Among 9 crystals of space group Cmmm that contain molybdenum, the aim is to find one whose density equals 9.294 g/cm³ to within 0.300 g/cm³. Candidates are calculated one after another with SevenNet-l3i5 in SevenNet.

Each candidate's mean atomic mass is known in advance and appears in the following table.

```
candidate  mean atomic mass (u)
NbMo                      94.43
NbMoSe4                   84.12
W5Mo                     169.19
W2MoO9                    50.64
PtMoSe4                  101.15
NbMo3                     95.19
TiMo7                     89.94
RuWMoB2                   80.50
TaMo                     138.45
```

For crystals of space group Cmmm that contain molybdenum, earlier results indicate that the mean atomic mass and the density mostly rise together: a higher mean atomic mass tends to accompany a higher density. The choice of candidates follows this. For W5Mo, the first candidate, the calculation gives 17.389 g/cm³. Because the result is too high, NbMo3 is calculated next. Its mean atomic mass of 95.19 u is lower, and it yields 9.637 g/cm³. From a linear estimate, the target corresponds to a mean atomic mass of about 91.92 u. The search continues with TiMo7, whose mean atomic mass of 89.94 u is nearest, and obtains 9.363 g/cm³. The crystal therefore meets the requirement, and no further candidate is examined.